Which of these 10 crystals of space group Cmm2 has a band gap of 2.060 eV, within 0.080 eV? The band gap is calculated with LDA in SIESTA 5.4.2, one candidate at a time. From earlier calculations, the candidates have the following values of mean nearest-neighbour distance:

```json
[
  {"candidate": "Hf2NbMoC4", "mean nearest-neighbour distance (Å)": 2.2064},
  {"candidate": "Ta2NbMoC4", "mean nearest-neighbour distance (Å)": 2.2073},
  {"candidate": "Zr2TiTa5Si4", "mean nearest-neighbour distance (Å)": 2.5994},
  {"candidate": "ZnCd3Te2S2", "mean nearest-neighbour distance (Å)": 2.4661},
  {"candidate": "HfSiGe2O8", "mean nearest-neighbour distance (Å)": 1.8436},
  {"candidate": "TiIr2WO8", "mean nearest-neighbour distance (Å)": 1.9131},
  {"candidate": "ZrSiGe2O8", "mean nearest-neighbour distance (Å)": 1.8460},
  {"candidate": "Sc2Al3In3N8", "mean nearest-neighbour distance (Å)": 1.9869},
  {"candidate": "Ir2RuWO8", "mean nearest-neighbour distance (Å)": 1.9414},
  {"candidate": "Mg3Zn2Hg3Se8", "mean nearest-neighbour distance (Å)": 2.5032}
]
```

For crystals of space group Cmm2, earlier results point to a rule: a larger mean nearest-neighbour distance usually means a smaller band gap. That guides the choice of candidates. A first calculation for Mg3Zn2Hg3Se8 gives a band gap of 0.681 eV. Since that is too low, we pick Sc2Al3In3N8, whose mean nearest-neighbour distance is smaller at 1.9869 Å. Its result is 1.878 eV. Going by a linear estimate through the last two results, the target needs a mean nearest-neighbour distance of about 1.9084 Å. Next is TiIr2WO8, closest at 1.9131 Å, which gives 0.389 eV. With TiIr2WO8, the result moved away from the target instead of toward it. The mean nearest-neighbour distance isn't all that counts, so we go on with the search. Since that is too low, we pick HfSiGe2O8, whose mean nearest-neighbour distance is smaller at 1.8436 Å. Its result is 2.114 eV. That fits, so the search stops with this crystal.